Finding the strain along [001] under uniaxial stress that gives PbSO3 (P2_1/m) a chosen volume per atom

For PbSO3 (P2_1/m), what strain along [001] under uniaxial stress gives a volume per atom of 14.61 Å³ within 0.02 Å³? Calculations with PBEsol, done in Quantum ESPRESSO 7.5, will tell us. Runs were not possible at arbitrary settings. We could use -2, -1, 0, +1 and +2 % and no others.

At 0 %, the starting point, the calculation yields 14.44 Å³. The result so far is too low. Since stretching a crystal usually gives it more volume, the next setting should lie on the side that corrects this, so we ran +2 %, which gave 14.60 Å³. The value is within the tolerance, which completes the search after two runs.